Among 11 crystals that contain tungsten, one with an elastic constant C11 of 747.1 GPa is wanted, to within 10.0 GPa. The elastic constant C11 is obtained for each candidate in turn with PBEsol, using the unnamed plane-wave code. The following table lists the mean nearest-neighbour distance of the candidates, drawn from calculations carried out earlier.

| candidate | structure | mean nearest-neighbour distance (Å) |
|---|---|---|
| TiRuWC | P6_3mc | 2.240 |
| TiTaW2 | P4mm | 2.732 |
| WSiC2 | P-4m2 | 1.940 |
| WGe2 | P6_222 | 2.643 |
| Al2CoW | P4/mmm | 2.506 |
| NbWO4 | I-4m2 | 1.987 |
| WMo2C3 | P-6m2 | 2.183 |
| Ti3Cu2W | P4/mmm | 2.649 |
| Hf2WC3 | I4/mmm | 2.209 |
| TaVRuW | F-43m | 2.679 |
| HfWCN | P3m1 | 2.202 |

In earlier results for crystals that contain tungsten, a lower elastic constant C11 was mostly found where the mean nearest-neighbour distance was larger. This relation, limited to crystals that contain tungsten, is used to select candidates.

The first calculation, for TiRuWC, yields 434.7 GPa. The result is below the target, which points to a crystal with a smaller mean nearest-neighbour distance. NbWO4, whose mean nearest-neighbour distance is 1.987 Å, gives 751.8 GPa. Being within the tolerance, this crystal satisfies the search, and no further candidates are examined.